# Searching among films with (010) faces that contain antimony for a chosen surface energy

There are 11 films with (010) faces that contain antimony to choose from, and the target is a surface energy of 0.135 J/m², within 0.010 J/m². Each candidate gets its own PBE calculation in VASP.

As a starting point, here is the mean nearest-neighbour distance of each candidate from earlier calculations.

```json
[
  {"candidate": "ZnSb(010)", "crystal structure": "Pbca", "film": "7.8 Å", "mean nearest-neighbour distance (Å)": 2.6587},
  {"candidate": "In2Sb2Te5Se(010)", "crystal structure": "Cm", "film": "4.3 Å", "mean nearest-neighbour distance (Å)": 2.7407},
  {"candidate": "Al6SbAs4P(010)", "crystal structure": "Cm", "film": "12.3 Å", "mean nearest-neighbour distance (Å)": 2.4509},
  {"candidate": "GaInSbAs(010)", "crystal structure": "Pmm2", "film": "11.0 Å", "mean nearest-neighbour distance (Å)": 2.6408},
  {"candidate": "AlIn2SbP2(010)", "crystal structure": "Imm2", "film": "4.3 Å", "mean nearest-neighbour distance (Å)": 2.4883},
  {"candidate": "Ge2BiSbTe5(010)", "crystal structure": "Cm", "film": "9.3 Å", "mean nearest-neighbour distance (Å)": 2.8247},
  {"candidate": "GaIn2SbAs2(010)", "crystal structure": "Imm2", "film": "6.5 Å", "mean nearest-neighbour distance (Å)": 2.6024},
  {"candidate": "Sb2Te2S(010)", "crystal structure": "C2/m", "film": "6.2 Å", "mean nearest-neighbour distance (Å)": 2.6606},
  {"candidate": "InAlSb2(010)", "crystal structure": "Cm", "film": "5.7 Å", "mean nearest-neighbour distance (Å)": 2.9089},
  {"candidate": "BiSb3Te4Se2(010)", "crystal structure": "Cm", "film": "4.2 Å", "mean nearest-neighbour distance (Å)": 2.7236},
  {"candidate": "Ga2InSb3(010)", "crystal structure": "Imm2", "film": "20.2 Å", "mean nearest-neighbour distance (Å)": 2.7138}
]
```

Earlier results for films with (010) faces that contain antimony show that those with a larger mean nearest-neighbour distance mostly have a lower surface energy, which helps guide the choice.

Starting with Sb2Te2S(010), the calculation gives 0.298 J/m². Above the target, then. Next in line is In2Sb2Te5Se(010), chosen for its larger mean nearest-neighbour distance of 2.7407 Å, and it gives 0.072 J/m². A linear estimate aims at a mean nearest-neighbour distance of about 2.7184 Å, and Ga2InSb3(010), at 2.7138 Å, is the nearest candidate remaining. It gives 0.426 J/m². Too high, then. Next is BiSb3Te4Se2(010), whose mean nearest-neighbour distance of 2.7236 Å is larger, and it yields 0.142 J/m². That matches the target of 0.135 J/m², so this crystal is the one sought.